For SnS2 (CdI2 type), the biaxial strain in the (0001) plane is varied until the volume per atom comes to 22.08 Å³ within 0.02 Å³, with each run calculated by PBEsol+D3 in GPAW 26.7.0. We can run the calculations at 0, +1, +2 and +3 %, and at no other settings.

Starting at 0 %, the calculation gives 21.71 Å³. The value so far is too low. Because stretching a crystal usually gives it more volume, the next run uses +1 %, which gives 21.89 Å³.

Using a straight line through the two latest results gives about +2.1 %, and the run at +2 %, the nearest setting, gives 22.04 Å³. Since the value moved the right way but fell short, +3 % is tried next, with a result of 22.16 Å³. The search ends without a setting that meets the tolerance. Results for the neighbouring settings +2 % and +3 % bracket 22.08 Å³, yet both miss it. Closest is +2 %, with 22.04 Å³, and linear interpolation places the target near +2.3 %.

For reference, all runs carried out so far are collected here in the order they were made.

| strain (%) | volume per atom (Å³) |
|---|---|
| 0 | 21.71 |
| 1 | 21.89 |
| 2 | 22.04 |
| 3 | 22.16 |